# Exercise: the density of LuVO4 (I4_1/amd) as a function of the biaxial strain in the (001) plane

Problem: at which biaxial strain in the (001) plane does the density of LuVO4 (I4_1/amd) reach 6.286 g/cm³, within 0.010 g/cm³? We answer this with r2SCAN+rVV10 calculations in the unnamed plane-wave code. Calculations are available only at the following settings: 0, +0.8, +1.6 and +2.4 %.

We begin at 0 % and obtain 6.353 g/cm³. So far the result is too high. We know that stretching a crystal usually lowers its density. Following that, the next run uses +1.6 % and yields 6.209 g/cm³. Next, a straight line through the two latest points suggests about +0.74 %. The nearest available choice, +0.8 %, yields 6.282 g/cm³. That value lies close enough to the target of 6.286 g/cm³, and the search stops after three runs.